The aim is to find the biaxial strain in the (0001) plane for which ScRuGe (P-62m) has a volume per atom of 15.066 Å³, to within 0.020 Å³. Calculations with LDA, carried out in VASP, serve this purpose. Only the settings -3.6, -2.4, -1.2 and 0 % are accessible to calculation.

The first run, at 0 %, gives 15.428 Å³. The result so far is too high. The relation that stretching a crystal usually gives it more volume determines the side on which the search continues, and the calculation at -1.2 % yields 15.312 Å³. Drawing a straight line through the two most recent runs gives an estimate of about -3.7 %. Of the available settings, -3.6 % lies nearest, and the run there gives 15.060 Å³. This value lies within the tolerance, and the search concludes.